The search covers 15 films with (110) faces and looks for an electron affinity of 2.45 eV within 0.10 eV. Each candidate is calculated in turn with PBE in VASP. The band gap of every candidate is known from earlier calculations and is listed below.

```
candidate	crystal structure	film	band gap (eV)
InAgSe2(110)	I-42d	8.8 Å	1.013
SnSe2(110)	I-42d	8.9 Å	1.259
AlCuTe2(110)	I-42d	6.5 Å	0.291
ZnCl2(110)	I-42d	10.3 Å	3.641
MgZn2O3(110)	–	10 Å, Mg at the surface	1.408
AgPS3(110)	C2/m	22.6 Å	1.396
Li2BrCl(110)	P4/mmm	5.3 Å	5.311
SiS2(110)	I-42d	7.6 Å	2.352
ScPO4(110)	I4_1/amd	7.1 Å	4.018
Li3As(110)	Fm-3m	10.8 Å	0.994
KAg3Se2(110)	C2/m	8.5 Å	1.887
LaTaN2F2(110)	Cmc2_1	7.5 Å	2.721
Si(110)	diamond	13.6 Å, H-capped	0.934
Sn2TeS3(110)	Imm2	10.9 Å	0.162
BaCl2(110)	fluorite	12.9 Å	4.745
```

Among films with (110) faces, earlier results show that a larger band gap mostly goes with a smaller electron affinity. This guides the choice of candidates. Run 1: AlCuTe2(110), giving 4.84 eV. To lower the result, ZnCl2(110) is tried, with a larger band gap of 3.641 eV. It gives 4.06 eV. This is too high, so the next candidate has a larger band gap: BaCl2(110), with 4.745 eV. It gives 1.38 eV. A straight line through the last two results puts the target at a band gap of about 4.304 eV. Of the remaining candidates, ScPO4(110) comes nearest (4.018 eV) and gives 3.77 eV. After four runs, the search stops with no crystal found. The results and the guiding rule place the required band gap between 4.018 eV and 4.745 eV. None of the remaining candidates lies there, and the nearest value obtained is 1.38 eV, for BaCl2(110).